Which biaxial strain in the (001) plane gives Zn2CoAg (P4/mmm) a Fermi velocity of 4.986 ×10⁵ m/s, to a tolerance of 0.030 ×10⁵ m/s? Runs with WC in FLEUR settle the question. All structures used here had first been relaxed with PBE. The available runs are limited to the settings -1, -0.5, 0, +0.5 and +1 %.

Starting at 0 %, one obtains 4.745 ×10⁵ m/s. Since the result is too low and its trend with the setting is not yet known, a further run follows at -0.5 %, with 4.614 ×10⁵ m/s. The straight line through the two most recent results meets the target at about +0.92 %. The nearest possible setting is +1 %, and it gives 5.036 ×10⁵ m/s. The target lies between the results at 0 % and +1 %, so the next run is at +0.5 %, between them. It gives 4.896 ×10⁵ m/s. Between the adjacent settings +0.5 % and +1 % the result passes through the target of 4.986 ×10⁵ m/s, but neither value is within the tolerance. The best available is +1 %, at 5.036 ×10⁵ m/s. By linear interpolation the target would be reached at about +0.82 %.